## Control of the minimum optical phonon frequency of InN (zinc blende) by way of the strain along [111] under uniaxial stress

The task is to determine the strain along [111] under uniaxial stress that brings the minimum optical phonon frequency of InN (zinc blende) to 437 cm⁻¹ ± 1 cm⁻¹, by calculations with PET-OMat-S in UPET. Results can be obtained at -2, -1, +1 and +2 %, but not at intermediate settings.

The first run, at +2 %, gives 422 cm⁻¹. A value too low at the extreme setting leaves settings on one side only. Of these, -1 % comes next. Its result is 437 cm⁻¹. This meets the tolerance. The search is complete.